For Ti (hcp), the pressure required to bring the shortest interatomic distance to 2.771 Å, within 0.009 Å, was established by a series of r2SCAN calculations with the unnamed plane-wave code. Only the settings -2, -1, 0, 0.9, 2.1, 4.5, 9, 15, 22.5 and 30 GPa could be sampled in the calculations.

At 22.5 GPa, a value of 2.734 Å was obtained. The value obtained so far was too low. Since pressure usually brings the atoms closer together, the search moved to 2.1 GPa, which gave 2.855 Å. A straight line through the last two runs reaches the target at about 16.26 GPa. The nearest available setting, 15 GPa, gave 2.772 Å. This result agrees with the target within the tolerance, so that no further runs were required.